### Search over biaxial strain in the (0001) plane for a prescribed volume per atom of Zr3Ag4Ge2 (P-62m)

At which biaxial strain in the (0001) plane does the volume per atom of Zr3Ag4Ge2 (P-62m) come to 18.453 Å³ within 0.020 Å³? This was determined from a series of PBE calculations performed with GPAW. Runs are available at -3, -2, -1 and 0 % and at no other settings.

A calculation at 0 % gives a value of 18.798 Å³.

Because stretching a crystal usually gives it more volume, a result that is too high points towards -1 %. The calculation at that setting gives 18.724 Å³.

The last step went in the right direction but not far enough, so the next run was made further on, at -2 %. It gives 18.604 Å³.

A straight line through the last two runs reaches the target at about -3.3 %. The nearest available setting is -3 %, which gives 18.456 Å³.

This meets the target within the tolerance, and the search is therefore complete.